### A search by minimum direct gap among crystals that contain aluminium

Among 10 crystals that contain aluminium, we look for one that reaches a minimum direct gap of 1.033 eV, within 0.060 eV, calculating each candidate with PBEsol in Elk. A relaxation with LDA precedes these calculations and supplies the structures.

Each candidate comes with a known mean atomic mass, as listed below:

```
candidate         mean atomic mass (u)
InAlN2 (R-3m)                    42.45
AlAs (wurtzite)                  50.95
Al2CO (P-6m2)                    20.49
AlN (wurtzite)                   20.49
GaAlAs2 (P-4m2)                  61.64
AlSb (wurtzite)                  74.37
Al2InP3 (I-4m2)                  43.62
ScAlN2 (R-3m)                    24.99
Al2InSb3 (I-4m2)                 89.01
AlGaSbP (P3m1)                   62.36
```

Earlier results for crystals that contain aluminium show that those with a higher mean atomic mass mostly have a smaller minimum direct gap, and this guides the choice of the next candidate.

A first calculation for ScAlN2 yields 2.481 eV. Since the value is too high, we choose AlAs, with a higher mean atomic mass of 50.95 u. The calculation gives 1.769 eV. From a straight line through the last two results, the target corresponds to a mean atomic mass of about 77.79 u. Of the crystals left, AlSb (74.37 u) fits best and returns 1.007 eV. With 1.007 eV, AlSb meets the target of 1.033 eV, and the search ends after three runs.